## Search of crystals of space group Imm2 for a given maximum zone-centre phonon frequency without LO shift

The 13 crystals of space group Imm2 are searched for a maximum zone-centre phonon frequency without LO shift of 282.7 cm⁻¹, within 20.0 cm⁻¹, by calculating one candidate at a time with PET-OMat-S in UPET.

The bulk modulus of each candidate is known from earlier calculations:

| candidate | bulk modulus (GPa) |
|---|---|
| CoPdRuSi6 | 143.85 |
| CoPtRuSi6 | 148.76 |
| Ta5NbC3N3 | 286.49 |
| In7As2P3N2 | 65.24 |
| Hg5TeSe3S | 40.00 |
| FeCoPd | 103.53 |
| TiTa2NbO8 | 220.30 |
| In5AsP3N | 62.80 |
| Al3PN2 | 137.06 |
| ZnCd2Hg2S5 | 54.34 |
| InB2Sb2As | 74.57 |
| Si7Ge3Sn4 | 59.87 |
| Ga2In3As2N3 | 88.11 |

Among crystals of space group Imm2, those with a higher bulk modulus have mostly had a higher maximum zone-centre phonon frequency without LO shift in earlier results, and the choice of candidates follows this. Starting with Hg5TeSe3S gives 206.8 cm⁻¹. Since the value is too low, the search moves to a higher bulk modulus: InB2Sb2As (74.57 GPa), giving 569.1 cm⁻¹. The last two results, joined by a straight line, reach the target at a bulk modulus of about 47.24 GPa. Of the remaining crystals, ZnCd2Hg2S5 with 54.34 GPa is closest. It gives 275.8 cm⁻¹. ZnCd2Hg2S5 gives 275.8 cm⁻¹, which meets the target of 282.7 cm⁻¹, after three runs.